Calculations with PBE in VASP 6.6.1 are used to determine the biaxial strain in the (10-10) plane at which the band gap of ScInO3 (R3c) equals 2.963 eV, within a tolerance of 0.004 eV. The geometries entering these calculations come from an earlier relaxation with PBEsol. Only the settings -1, -0.5, 0, +0.5 and +1 % can be used in the calculations.

A first calculation is made at 0 %. The result is 2.931 eV. This lies below the target. A second run at +1 % is needed to establish the direction, and it gives 2.863 eV.

A straight line through the last two runs reaches the target at about −0.47 %. The nearest available setting is −0.5 %, which gives 2.954 eV. The value moved toward the target without reaching it. Continuing in the same direction, −1 % gives 2.974 eV. Although the target of 2.963 eV lies between the results for −1 % and −0.5 %, which are adjacent among the available settings, neither is close enough. Setting −0.5 % comes closest, with 2.954 eV. Interpolating linearly, the target would be reached at about −0.72 %.